Task: tune the biaxial strain in the (0001) plane until CdBr2 (R-3m) has a density of 5.113 g/cm³, within 0.010 g/cm³. All runs are rev-vdW-DF2 in Quantum ESPRESSO 7.5. The available settings are limited to -1.2, 0, +1.2 and +2.4 %, and the answer must be sought among these.

At 0 % the first run comes out at 5.147 g/cm³. With the value too high and knowing that stretching a crystal usually lowers its density, we step over to +2.4 %. That run gives 5.009 g/cm³.

0 % and +2.4 % enclose the target. Trying +1.2 %, which sits between them, gives 5.077 g/cm³. Neither 0 % nor +1.2 % gets within the tolerance of the target, although 5.113 g/cm³ lies between their results and the two settings are neighbours. The nearer one is 0 %, with 5.147 g/cm³. A straight line through both results crosses 5.113 g/cm³ at about +0.6 %.